**The minimum direct gap of crystals that contain germanium: picking a crystal that meets a target**

Here is a search problem. Which of these 11 crystals that contain germanium has a minimum direct gap of 1.569 eV to within 0.090 eV? We answer it with SIESTA 5.4.2 at the PBE level, one candidate after another. The atomic positions and cell shapes were taken from a relaxation with PBEsol. For every candidate the mean atomic mass is already known. Here it is:

| candidate | structure | mean atomic mass (u) |
|---|---|---|
| Os4Si3Ge | R3 | 115 |
| ZrGe2SnO6 | R3m | 45 |
| ZrGe2SnO8 | Pmm2 | 40 |
| Si7GeC8 | P3m1 | 23 |
| Hf2TiGeO8 | P-4m2 | 50 |
| ZrHfGe2O6 | Pmm2 | 51 |
| OsGe | P2_13 | 131 |
| SiGeSn2O8 | C2 | 39 |
| HfGeTe4 | Cmc2_1 | 127 |
| ZrHf2Ge3N8 | P1 | 56 |
| SiGe3O8 | C2/m | 31 |

This trend holds for crystals that contain germanium in earlier results: a higher mean atomic mass mostly comes with a smaller minimum direct gap. It helps us decide which candidate to try.

We start with OsGe, which gives 0.401 eV. Being below the target, the result points to a lower mean atomic mass. For Os4Si3Ge (mean atomic mass 115 u), the calculation gave 0.538 eV. This is too low, so a crystal with a lower mean atomic mass is chosen next: ZrHf2Ge3N8, with a mean atomic mass of 56 u. It gives 2.378 eV. The search ends without finding a suitable crystal. By our rule and the values computed so far, the mean atomic mass should lie between 56 u and 115 u, yet none of the remaining candidates falls there. The closest result was for ZrHf2Ge3N8, which gave 2.378 eV.